## Finding the biaxial strain in the (0001) plane that gives LaLuAl2O6 (R3) a chosen density

We want to find the biaxial strain in the (0001) plane at which LaLuAl2O6 (R3) has a density of 7.04 g/cm³, give or take 0.01 g/cm³. To do so, we run calculations with PBE in VASP. It helps to keep in mind that the calculations cover just -0.5, 0, +0.5 and +1 %, and nothing beyond these settings.

We begin at 0 %, which gives 7.14 g/cm³.

It is known that stretching a crystal usually lowers its density. Because the result obtained so far is too high, the next run uses +1 %, and it yields 7.04 g/cm³.

This result is within the tolerance, which brings the search to an end.